Calculations with PBEsol, run in VASP 6.6.1, are used here to find the biaxial strain in the (0001) plane that brings the density of NbN (WC type) to 8.531 g/cm³ within 0.030 g/cm³. The search is confined to -1.5, 0, +1.5 and +3 %, as these are the only settings at which runs can be made.

The search opens at 0 %, with a result of 8.341 g/cm³. The result so far is too low, and physics points the way: stretching a crystal usually lowers its density. Moving accordingly to -1.5 % gives 8.547 g/cm³.

Close enough: the search is complete. Interpolated between the calculated points, the setting for exactly 8.531 g/cm³ comes to about -1.38 %.